# Finding the strain along [001] under uniaxial stress for a target density in BaFe2As2 (I4/mmm)

We look for the strain along [001] under uniaxial stress at which BaFe2As2 (I4/mmm) has a density of 6.927 g/cm³. A deviation of up to 0.005 g/cm³ is accepted. The calculations use PBEsol in VASP 6.6.1. Runs can be carried out at -1.6, -0.8, 0, +0.8 and +1.6 % and at no other settings.

At -1.6 %, the first run gives 7.017 g/cm³. At this point the value is too high. The relevant fact is that stretching a crystal usually lowers its density. This points to 0 % as the next setting. The run gives 6.971 g/cm³. A linear estimate from the last two runs puts the target near +1.53 %. The closest setting that can be used is +1.6 %. The run there gives 6.927 g/cm³. This value is close enough to 6.927 g/cm³. The search ends after three runs.